Using the unnamed code with r2SCAN+D3(BJ), we searched for the pressure that brought the density of O (P4_2/mnm) to 1.780 g/cm³, within a tolerance of 0.030 g/cm³. Only the settings 0, 1.5, 3 and 4.5 GPa were available for the calculations.

The first run, at 0 GPa, gave 1.479 g/cm³. It is known that pressure raises the density. As the current value was too low, 3 GPa was tried next and yielded 1.960 g/cm³. A linear estimate based on the last two runs gave about 1.9 GPa, and the next calculation was made at the nearest setting, 1.5 GPa. It gave 1.795 g/cm³. This value fell within the tolerance, so the search was concluded after three runs.